## Finding the thickness of a film with (001) faces that gives BaI2 (Pnma) the wanted minimum direct gap

This section looks for the thickness of a film with (001) faces that brings the minimum direct gap of BaI2 (Pnma) to 4.7 eV within 0.1 eV. Each run is an rSCAN calculation in GPAW 26.7.0. The geometries come from an earlier relaxation with PBE. The settings we are able to run are 5.4, 10.8, 16.3 and 21.7 Å, and no others.

Our starting point is 16.3 Å, with a result of 4.1 eV. The value is below the target, but from a single run we cannot tell the direction. A second run at 21.7 Å gives 3.9 eV. We moved away from the target, so the next run is at 10.8 Å, on the other side. It gives 4.5 eV. The last step went the right way but not far enough, so we go further, to 5.4 Å. That gives 4.7 eV. That falls within the tolerance, so the search is finished.